Which of the 13 crystals of space group Imm2 that contain boron has a formation energy of 0.17 eV/atom, to within 0.03 eV/atom? Calculations with PET-OMat-S in UPET 0.3.1 answer this, taking one candidate at a time. For each candidate, the mean nearest-neighbour distance is available from earlier calculations. The values are these:

| candidate | mean nearest-neighbour distance (Å) |
|---|---|
| InB2Sb2As | 2.26 |
| TiTaVB3 | 2.20 |
| B3PN2 | 1.65 |
| GaB2Sb2As | 2.23 |
| Al2MoB2 | 2.03 |
| B5Sb3As2 | 2.15 |
| Sc2GaBN4 | 1.82 |
| Sc3CoB2C2 | 1.92 |
| CrGa2B2 | 1.96 |
| CsRbB2C14 | 1.63 |
| GaInBN3 | 1.85 |
| Ga2MoB2 | 2.04 |
| GaInBP3 | 2.25 |

For crystals of space group Imm2 that contain boron, earlier results indicate that the formation energy is mostly higher where the mean nearest-neighbour distance is larger. The search uses this as a guide. Calculation begins with CsRbB2C14, which gives -0.17 eV/atom. The value is below the target, which calls for a larger mean nearest-neighbour distance. GaInBN3, at 1.85 Å, gives -0.14 eV/atom. Too low. Next: Al2MoB2, with a larger mean nearest-neighbour distance (2.03 Å). Result: 0.04 eV/atom. A linear estimate gives about 2.16 Å for the mean nearest-neighbour distance required. Among the candidates not yet calculated, B5Sb3As2 is closest at 2.15 Å. Its result is 0.27 eV/atom. From a straight line through the two latest results, the mean nearest-neighbour distance sought is about 2.10 Å, so Ga2MoB2, whose mean nearest-neighbour distance of 2.04 Å is nearest among those remaining, is calculated next. It gives 0.17 eV/atom. This crystal is the one sought, and the search ends after five runs.